This section follows a search through 11 crystals that contain indium for a minimum direct gap of 2.5 eV, with a tolerance of 0.1 eV, where each candidate was calculated in turn with HSE06@PBE in GPAW. The calculations start from structures that had already been relaxed with r2SCAN.

The mean atomic mass, already known for each candidate, is listed in the following table.

\begin{tabular}{lr}
\hline
candidate & mean atomic mass (u) \\
\hline
Al2Ga3InP6 (Cm) & 47 \\
InP (R-3m) & 73 \\
LaAl2InO6 (R32) & 40 \\
Al2Ga3InAs6 (Cm) & 69 \\
AlInAsP (P3m1) & 62 \\
AlIn2BN4 (Cm) & 40 \\
AlInBAs3 (Cm) & 63 \\
GaInH6N2F6 (Cm) & 21 \\
Al3InAsP3 (Cm) & 45 \\
Al2Ga3InSb6 (Cm) & 92 \\
KInP2S7 (C2) & 40 \\
\hline
\end{tabular}

Earlier results for crystals that contain indium show that those with a higher mean atomic mass mostly have a smaller minimum direct gap, and this guided the choice of candidates. Al2Ga3InSb6 is taken first, and its minimum direct gap comes to 0.7 eV. As the result falls short of the target, Al2Ga3InAs6, with a lower mean atomic mass of 69 u, is calculated next and gives 1.2 eV. The value is too low, which points to a crystal with a lower mean atomic mass, and Al2Ga3InP6, whose mean atomic mass is 47 u, yields 2.1 eV. To raise the value, the search moves to a lower mean atomic mass and takes LaAl2InO6 (40 u), which gives 3.5 eV. A linear estimate based on the last two results suggests a mean atomic mass of about 45 u. The nearest remaining candidate is Al3InAsP3, at 45 u, with a result of 2.5 eV. That matches 2.5 eV within the tolerance, so this crystal is the one being looked for.